The aim here is to find the biaxial strain in the (001) plane at which AlFe (CsCl type) attains a strain normal to the plane of -1.2 %, to within 0.2 %. The strain normal to the plane is computed with PBE in GPAW. No settings other than -2, -1, +1 and +2 % were considered in the runs.

The first run, at -2 %, gives 2.4 %.

The current value is too high, and the physics offers a clear guide here: a crystal that is stretched in a plane usually gets thinner across it. Following this, the search turns to -1 %, where the value is 1.2 %.

From a linear estimate based on the last two runs, the target should lie near +1.0 %. A run at the nearest available setting, +1 %, gives -1.1 %.

That result is close enough to the target, so no further runs are needed. In total the search took three runs.